# Reaching a target mean nearest-neighbour distance in In5As2P3 (Cm) by adjusting the strain along [001] under uniaxial stress

Using PET-OMAD-S in UPET 0.3.1, we look for the strain along [001] under uniaxial stress that brings the mean nearest-neighbour distance of In5As2P3 (Cm) to 2.5530 Å, with a tolerance of 0.0005 Å. The available settings are limited to -1.5, -1, -0.5 and 0 %.

Starting at 0 %, the result is 2.5633 Å. Our current value is too high, and stretching a crystal usually moves its atoms apart. The search therefore moves to -0.5 %, which gives 2.5598 Å. From a straight line through the previous two runs, the estimate is about -1.47 %. The next run is at -1.5 %, as near to it as we can get, giving 2.5527 Å. This is close enough to the target, and no further runs are needed.